Locating the biaxial strain in the (0001) plane at which CoPd (P-3m1) attains a given density

To establish the biaxial strain in the (0001) plane that gives CoPd (P-3m1) a density of 10.69 g/cm³ (tolerance 0.02 g/cm³), a series of PBE calculations was performed with VASP. Runs are available at -3, -2, -1 and 0 % and at no other settings.

The first calculation, at -1 %, gave 10.43 g/cm³. The next setting, -2 %, was selected on physical grounds: the value so far was too low, and stretching a crystal usually lowers its density. This run gave 10.56 g/cm³. The last two results, joined by a straight line, point to about -3.0 %. A calculation at the nearest available setting, -3 %, gave 10.69 g/cm³. The result is within the tolerance, and no further runs were needed. In total the search took three runs.